I sought the strain along [100] under uniaxial stress at which the mean nearest-neighbour distance of ZrTiPb2O6 (P4mm) reaches 2.041 Å within 0.001 Å, using PBEsol calculations in VASP. Calculations can be carried out only at the following settings: -0.8, 0, +0.8 and +1.6 %.

My first run used 0 % and gave a value of 2.038 Å. Given that stretching a crystal usually moves its atoms apart, and that the value so far was too low, the appropriate next setting was +1.6 %. At this setting I found 2.044 Å. From a linear estimate through the last two points, the target should lie at roughly +0.80 %. I chose +0.8 % as the nearest available setting, which gave 2.041 Å. With this value inside the tolerance, I stopped the search after three runs in total.

For reference, I give every run in the following table, in the order in which it was performed.

<table>
<tr><th>strain (%)</th><th>mean nearest-neighbour distance (Å)</th></tr>
<tr><td>0</td><td>2.038</td></tr>
<tr><td>1.6</td><td>2.044</td></tr>
<tr><td>0.8</td><td>2.041</td></tr>
</table>